We search 12 films with (110) faces that contain arsenic for a minimum direct gap of 1.56 eV, within 0.05 eV, calculating one candidate at a time with PBE in the unnamed plane-wave code. Earlier calculations provide the mean nearest-neighbour distance for each of the candidates, which we collect in the table below.

```
candidate,crystal structure,film,mean nearest-neighbour distance (Å)
Ga5Sb3As2(110),–,"11 Å, As at the surface",2.5894
Al2AsP(110),–,"8 Å, As at the surface",2.3743
In2AsP(110),I-42d,4.3 Å,2.5497
GaAs(110),zinc blende,4.1 Å,2.4250
B7As2P5(110),–,"11 Å, As at the surface",1.9473
Mg2As2O7(110),C2/m,5.2 Å,1.7614
AlAs(110),zinc blende,16.2 Å,2.4657
Ga2SbAs(110),–,"9 Å, As at the surface",2.5461
InAs(110),zinc blende,4.4 Å,2.6219
In3SbAs2(110),–,"13 Å, Sb at the surface",2.6805
In3As2P(110),–,"13 Å, P at the surface",2.6219
BAs(110),zinc blende,8.5 Å,2.0443
```

For films with (110) faces that contain arsenic, earlier results indicate that the mean nearest-neighbour distance and the minimum direct gap mostly move in opposite directions, with a larger mean nearest-neighbour distance going with a smaller minimum direct gap. We let this guide the search. Beginning with Mg2As2O7(110), we find a minimum direct gap of 3.27 eV. Since the result is above the target, we turn to a crystal with a larger mean nearest-neighbour distance, namely Al2AsP(110) (2.3743 Å). It gives 1.66 eV. A linear estimate based on the last two results gives a mean nearest-neighbour distance of about 2.4124 Å, and GaAs(110), with 2.4250 Å, is closest among the remaining candidates. Its result is 1.74 eV. This goes against the rule of thumb, since GaAs(110) lands further from the target. Other things than the mean nearest-neighbour distance matter too, and the search carries on. Since the result is above the target, we turn to a crystal with a larger mean nearest-neighbour distance, namely AlAs(110) (2.4657 Å). It gives 1.60 eV. We have therefore found the crystal in question and can stop here.